The question is at which biaxial strain in the (001) plane the maximum zone-centre phonon frequency without LO shift of HfTiCN (P4/mmm) reaches 625.30 cm⁻¹, within 2.00 cm⁻¹. I answered it with calculations using PET-MAD-S 1.6 in UPET. The available runs are at -2, -1, 0, +1 and +2 %, and computing at any other setting was not possible.

I began at 0 % and got 632.96 cm⁻¹. That is too high, and one run doesn't show which way to go, so the second run is at −2 %. It gives 616.71 cm⁻¹.

Linearly, the last two runs point to about −0.9 %. I used −1 %, the nearest setting, and got 625.31 cm⁻¹. That matches 625.30 cm⁻¹ within tolerance, so the search is done.